The question here is at which pressure the lattice parameter a of NiPdGe2 (P2_1/m) reaches 5.422 Å, within 0.005 Å. I answer it with calculations using PBEsol in the unnamed code. The setup allows runs at 0, 3, 6 and 12 GPa, with no settings in between or beyond these.

The first run, at 3 GPa, gives 5.493 Å. The value so far is too high. Since pressure usually shortens the lattice parameters, the next run moves to 6 GPa, which gives 5.468 Å.

A straight line through the last two runs reaches the target at about 11.5 GPa. The nearest available setting is 12 GPa, which gives 5.420 Å. The result is within the tolerance, so no further runs are needed. The search took three runs in total.